**A screen of crystals of space group Pm that contain nitrogen by band gap**

To find a crystal with a band gap of 0.57 eV, within 0.05 eV, candidates from a set of 9 crystals of space group Pm that contain nitrogen are calculated one by one. The calculations use PBE in GPAW. Earlier calculations give the mean nearest-neighbour distance for every candidate, as shown in the following table.

| candidate | mean nearest-neighbour distance (Å) |
|---|---|
| Hf5GeN8 | 2.02 |
| In4SbAs2N | 2.46 |
| ZrHfTi2Mo2N6 | 2.12 |
| AlGaIn2N4 | 2.00 |
| Ge3Sn3N8 | 1.91 |
| Hf4Ti2C3N3 | 2.22 |
| Ge5SnN8 | 1.87 |
| ZrHfTi2N2 | 2.15 |
| GeSn5N8 | 2.00 |

Among crystals of space group Pm that contain nitrogen, earlier results suggest that the band gap mostly falls as the mean nearest-neighbour distance rises. The search uses this to choose the next candidate.

The search starts with ZrHfTi2Mo2N6, whose band gap turns out to be 0.00 eV. The last result is too low, so a crystal with a smaller mean nearest-neighbour distance is next: Ge3Sn3N8, whose mean nearest-neighbour distance is 1.91 Å. It gives 0.54 eV. This crystal meets the target of 0.57 eV, which ends the search.